A target band gap for Li2S (antifluorite): search over the share of S replaced by Te

The share of S replaced by Te is sought at which the band gap of Li2S (antifluorite) reaches 3.745 eV, within 0.070 eV. This is answered by calculations with G0W0@PBE in VASP. Before these calculations, the structures had been relaxed with PBEsol. Calculations can be carried out at 0, 25, 75 and 100 %, and at no other settings.

First, 25 % is tried. It gives 3.941 eV.

Too high a value is obtained. One run does not show the direction. A second run is therefore made at 75 %, with 3.588 eV. Between 25 % and 75 %, no further settings are available. The target of 3.745 eV falls between their results, but neither is within the tolerance. The closer value, 3.588 eV, is given by 75 %. By a straight line between the two results, the target would be reached at about 53 %.